The task is to find a band gap of 3.74 eV, within 0.20 eV, among 10 crystals with the cubic perovskite structure. Candidates are calculated one at a time using PBE+D4 in the unnamed code. The known mean atomic mass of all candidates is listed in the following table.

| candidate | mean atomic mass (u) |
|---|---|
| KMgF3 | 24.08 |
| CsPbCl3 | 89.29 |
| BaZrO3 | 55.31 |
| CsPbI3 | 144.16 |
| CsPbBr3 | 115.96 |
| TlCdF3 | 74.76 |
| RbCaF3 | 36.51 |
| LaAlO3 | 42.78 |
| BaSnO3 | 60.81 |
| CsSnI3 | 126.46 |

Earlier results for crystals with the cubic perovskite structure show that those with a higher mean atomic mass mostly have a smaller band gap. This guides the choice of candidates.

The first candidate is CsSnI3, and its band gap comes out as 0.26 eV. The value is short of the target, so we pick BaSnO3, whose mean atomic mass is lower at 60.81 u. The calculation gives 0.70 eV. Since the value is below the target, we turn to KMgF3, with a lower mean atomic mass of 24.08 u. It returns 7.06 eV. From the last two results, a linear estimate points to a mean atomic mass of roughly 43.25 u. Among those left, LaAlO3 is closest with 42.78 u. It returns 3.54 eV. This is within the tolerance, so this crystal is the one sought.